**Finding the strain along [100] under uniaxial stress that gives KNbO3 (Amm2) a set band gap**

LDA calculations in FLEUR MaX-R8.1 are used to find the strain along [100] under uniaxial stress at which KNbO3 (Amm2) has a band gap of 2.045 eV, to within 0.020 eV. The crystal structures had been relaxed with PBE before these calculations. Runs are limited to -2, -1, 0, +1 and +2 %.

Run 1 at 0 % yields 2.126 eV. Above target. To find the direction, a second run at -1 %: 2.218 eV. From a linear estimate, the target lies at about +0.9 %. Running the nearest setting, +1 %: 2.042 eV. That lies close enough to the target of 2.045 eV, and the search stops here after three runs.

All runs described above are listed below in the order in which they were made.

```
strain (%),band gap (eV)
0,2.126
-1,2.218
1,2.042
```